Target for this search: a density of 6.1 g/cm³, within 0.2 g/cm³, among 12 crystals that contain oxygen. The candidates are calculated one by one with MACE-MPA-0+D3(BJ) in MACE. The candidates and their known values of the mean atomic mass are listed below.

| candidate | mean atomic mass (u) |
|---|---|
| SiGeO4 (P6_3mc) | 27.5 |
| MgZn3Si2Sn2O12 (R3) | 35.3 |
| SrSnO3 (Pnma) | 50.9 |
| PbGeO3 (Cmcm) | 65.6 |
| ZrO2 (fluorite) | 41.1 |
| P4S3O3 (C2) | 26.8 |
| SrHfO3 (I4/mcm) | 62.8 |
| KNa5Sb2O8 (P2) | 32.8 |
| Zr3GeO8 (C222) | 39.5 |
| BaSrHfTiO6 (Pmmm) | 54.7 |
| ZrSi2GeO8 (P2/m) | 29.0 |
| TaAlO4 (I4_1md) | 45.3 |

In earlier work on crystals that contain oxygen, crystals with a higher mean atomic mass have mostly shown a higher density. The next candidate is chosen with this in mind.

Starting with TaAlO4, the result was 7.2 g/cm³. The result exceeds the target. The next candidate is therefore MgZn3Si2Sn2O12, whose mean atomic mass is lower at 35.3 u. Its result was 5.7 g/cm³. A linear estimate from the last two results placed the target at a mean atomic mass of about 38.0 u. The nearest candidate left was Zr3GeO8 (39.5 u), which gave 4.8 g/cm³. The result for Zr3GeO8 moved away from the target, contrary to the rule of thumb. The mean atomic mass is evidently not the sole factor. The search continues. As the value is too low, the search moved to a higher mean atomic mass, choosing ZrO2 (41.1 u). The calculation gave 6.1 g/cm³. The result matches the target of 6.1 g/cm³, so this is the crystal that was looked for. The search took four runs.